This search goes through 14 single layers looking for an ionisation energy of 4.99 eV within 0.20 eV. The ionisation energy of each candidate comes from a separate PBEsol+D3(BJ) calculation in VASP. Each candidate's band gap is known from previous calculations and is listed below.

\begin{tabular}{lr}
\hline
candidate & band gap (eV) \\
\hline
Rb2O & 0.39 \\
Cs2O & 0.96 \\
AlInSe2 & 1.56 \\
Bi2Te3 & 1.05 \\
AlGaIn2Se4 & 1.57 \\
GaInSe2 & 1.39 \\
SiS2 & 1.28 \\
CdCl2 & 4.00 \\
Bi2Se3 & 0.92 \\
GaSe & 2.14 \\
GaTe & 1.54 \\
Na2O & 0.97 \\
MgAl2H8 & 4.58 \\
CaCl2 & 5.73 \\
\hline
\end{tabular}

For single layers, earlier calculations suggest that band gap and ionisation energy tend to rise together. The choice of the next candidate follows this trend.

Our first calculation is for Cs2O, with a result of 2.03 eV. Too low, so we pick a candidate with a larger band gap. CdCl2 has 4.00 eV and gives 7.88 eV. From the last two results, a linear estimate gives a band gap of about 2.50 eV. GaSe, at 2.14 eV, is the closest remaining candidate, and the calculation gives 5.85 eV. The last two results, joined by a straight line, point to a band gap near 1.35 eV. Running GaInSe2, whose band gap of 1.39 eV is the nearest among those left, gives 5.36 eV. The result is above the target. Next is Bi2Te3, whose band gap is smaller at 1.05 eV, and it comes out at 5.31 eV. Above target. Going to a smaller band gap, we calculate Na2O (0.97 eV) and get 2.49 eV. The search ends here without a match. Based on the results so far and the rule that guided the search, the wanted crystal should have a band gap between 0.97 eV and 1.05 eV, but none of the untried candidates falls in that range. The closest result came from Bi2Te3, at 5.31 eV.